**The pressure that gives SiGeO4 (Cmmm) a chosen volume per atom**

The target is a volume per atom of 8.79 Å³ for SiGeO4 (Cmmm), within 0.01 Å³. The setting to vary is pressure. Each run uses SevenNet-l3i5 in SevenNet 0.13.0. The settings at which a calculation may be performed are restricted to 0, 2, 4, 6 and 8 GPa.

The search begins at 8 GPa. There the value is 8.52 Å³.
So far the result was too low. It is known that pressure lowers the volume per atom. That pointed to 4 GPa as the next setting. The run gave 8.64 Å³.
The last two runs give a straight line. That line hits the target at roughly -1.0 GPa. So the next run is at 0 GPa. It yields 8.79 Å³.
This is within the tolerance. The search ends here.